A crystal with a minimum direct gap of 1.54 eV, to within 0.06 eV, is to be found among 11 crystals that contain tin. Each candidate is calculated in turn with rSCAN in VASP 6.6.1. Prior to these calculations, all structures were relaxed with rev-vdW-DF2.

Known values of the mean atomic mass for the candidates are given in the following table.

| candidate | mean atomic mass (u) |
|---|---|
| GeSn7O8 (Cm) | 64.5 |
| Sn3SeS2 (C2/m) | 83.2 |
| MgSn5O6 (P4mm) | 59.5 |
| MgSn7O8 (R3m) | 61.5 |
| SnSb2Te4 (R-3m) | 124.7 |
| ZnSnO2 (P4/nmm) | 54.0 |
| ZrSnS4 (P3m1) | 56.4 |
| Ge7SnSe6S2 (Pm) | 72.8 |
| PbSnS2 (P4mm) | 97.5 |
| CdSnO2 (P4mm) | 65.8 |
| Sn2AsF (Pmn2_1) | 82.8 |

In the earlier results for crystals that contain tin, the minimum direct gap was mostly smaller for crystals whose mean atomic mass is higher. This trend guided the order in which candidates were examined.

The search begins with GeSn7O8, which gives 1.84 eV.

Since the value is too high, a candidate with a higher mean atomic mass is chosen. Ge7SnSe6S2 (72.8 u) gives 1.06 eV.

A straight line through the last two results puts the target at a mean atomic mass of about 67.7 u. Of the remaining candidates, CdSnO2 comes closest (65.8 u), and it gives 1.32 eV.

For the mean atomic mass, the data obtained so far and the rule guiding the search place the wanted crystal between 64.5 u and 65.8 u. No untried candidate is found in this range, and the search is therefore closed without a match. Across three runs, the result nearest to 1.54 eV was recorded for CdSnO2, at 1.32 eV.